## Selection by effective electron mass within a set of crystals that contain hydrogen

Among 10 crystals that contain hydrogen, which one has an effective electron mass of 0.505 mₑ? The tolerance is 0.005 mₑ. Candidates are calculated one after another with PBEsol+D3 in SIESTA. For each candidate, the band gap is already available from earlier calculations. These values are collected in the following table.

| candidate | band gap (eV) |
|---|---|
| K2HF (P4/mmm) | 3.92 |
| K6ZnCdH10 (I-42m) | 3.45 |
| KH (rock salt) | 3.24 |
| Rb4HCl3 (P4/mmm) | 3.24 |
| NaH (rock salt) | 3.70 |
| K3ZnH5 (I4/mcm) | 3.52 |
| Ca4H7F (P-43m) | 0.79 |
| K3CdH5 (I4/mcm) | 3.37 |
| Li6HS2I (C2) | 2.87 |
| SnH5CI2BrN2 (Pm) | 0.73 |

Among crystals that contain hydrogen, a larger band gap mostly goes with a larger effective electron mass. The search uses this rule to choose the next candidate.

The calculation for K2HF comes first. It yields 0.700 mₑ.

This is too high. A crystal with a smaller band gap is next: Ca4H7F, with 0.79 eV. It gives 0.503 mₑ.

The target is reached with Ca4H7F, at 0.503 mₑ. This took two runs.